We seek a crystal among 14 crystals of space group Imm2 with an effective electron mass of 0.493 mₑ, within 0.050 mₑ. The effective electron mass is computed for one candidate at a time. The calculations use PBEsol in VASP.

From earlier calculations we have the following minimum direct gaps.

```
candidate,minimum direct gap (eV)
Zn5TeSeS3,1.120
Al2GaSb2P,0.487
Mg3TeSeS,1.993
CaSi6N8,3.478
AlGa4As4P,0.897
Mg5SeS4,2.812
GaB2Sb2As,1.108
MgSc2HfO6,3.014
Al3GaInSb5,0.569
CaZrAl2O6,3.611
Al3B2As3P2,0.319
LuYAl2O6,4.459
SrSn6N8,1.631
Cd2PbTe2Se,1.043
```

For crystals of space group Imm2, minimum direct gaps and effective electron masses mostly rise together in earlier results. So a larger minimum direct gap points to a larger effective electron mass. The choice follows this rule.

1. The search begins with Cd2PbTe2Se. It gives 0.325 mₑ.
2. Too low. The next candidate needs a larger minimum direct gap. We take SrSn6N8, at 1.631 eV. The result is 0.517 mₑ.

The result meets 0.493 mₑ. So this crystal is the answer.